The question was which pressure brings the volume per atom of Hf2N (rutile) to 15.13 Å³, give or take 0.05 Å³. I answered it with MACE-MPA-0 runs in MACE. The calculations can only be done at 0, 4, 8 and 16 GPa, so those are the values to pick from.

I started at 0 GPa. That gave 15.50 Å³. The value is too high. From physics, pressure lowers the volume per atom. So the next run uses 4 GPa. The result is 15.24 Å³.

Right direction, not far enough. I moved on to 8 GPa, and got 15.00 Å³. No setting hits the target. 4 GPa and 8 GPa sit next to each other, and 15.13 Å³ falls between their results. Neither is close enough. The best is 4 GPa at 15.24 Å³. Linear interpolation puts the target at about 5.8 GPa.

This table sums up the runs above, in order.

| pressure (GPa) | volume per atom (Å³) |
|---|---|
| 0 | 15.50 |
| 4 | 15.24 |
| 8 | 15.00 |